This section identifies a crystal among 12 crystals that contain palladium whose mean nearest-neighbour distance equals 2.6373 Å within 0.0200 Å. Each candidate is calculated in turn with MACE-MPA-0 in MACE 0.3.16. The candidates and their known mean atomic mass are as follows.

| candidate | mean atomic mass (u) |
|---|---|
| BaPdO2 (P4/mmm) | 68.94 |
| BaPdS3 (P6_3/mmc) | 67.99 |
| PdBi2 (P31m) | 174.79 |
| FeNi2Pd (I4/mmm) | 69.91 |
| Au3Pd3Sb2 (R-3m) | 144.21 |
| Pd4SeO3 (I-42m) | 69.08 |
| Cs2PdI6 (I4/mmm) | 125.96 |
| Co3Pd (Pmmm) | 70.80 |
| Co4CuPd (P4/mmm) | 67.62 |
| MnCoPd2 (Cm) | 81.68 |
| Pd2BiSb (P-6m2) | 135.90 |
| TiFePd6 (P4/mmm) | 92.78 |

We select candidates using earlier results for crystals that contain palladium, in which a higher mean atomic mass mostly accompanies a larger mean nearest-neighbour distance.

The first candidate is TiFePd6, whose mean nearest-neighbour distance comes out at 2.7689 Å.

A lower mean atomic mass should lower the result, so we calculate Co3Pd, with 70.80 u, and find 2.4556 Å.

A linear estimate from the last two results places the target near a mean atomic mass of 83.55 u. The nearest remaining candidate, MnCoPd2 with 81.68 u, yields 2.6352 Å.

This crystal is therefore the one we look for, and the search ends.